The aim was a volume per atom of 17.734 Å³ for InMo6S8 (R-3), within 0.010 Å³, by varying the biaxial strain in the (0001) plane. Calculations used PBEsol in the unnamed plane-wave code. Only -2.25, -1.5, -0.75 and 0 % are available as settings for the runs.

Starting at -2.25 %, we obtain 17.650 Å³.
It is known that stretching a crystal usually gives it more volume. The result so far was too low, so the next setting was -0.75 %. This gave 17.813 Å³.
A straight line through the last two runs points to about -1.48 %. The run at -1.5 %, the nearest setting, gives 17.736 Å³.
This is within the tolerance, and the search ends.